**Finding the share of Au replaced by In that gives Au (bcc) the right mean nearest-neighbour distance**

Calculations with r2SCAN in the unnamed plane-wave code are used to track down the share of Au replaced by In at which the mean nearest-neighbour distance of Au (bcc) comes to 3.010 Å, allowing a margin of 0.020 Å. Because runs can only be performed at 0, 25, 50, 75 and 100 %, the question comes down to choosing among these settings.

The search begins at 0 %, where the result is 2.840 Å.

The search began at the edge of the range, where the result turned out too low. That narrowed the options to settings on one side only, and the following run, with 50 %, gives 2.997 Å. With that, the target of 3.010 Å is met within the tolerance, and two runs turned out to be enough.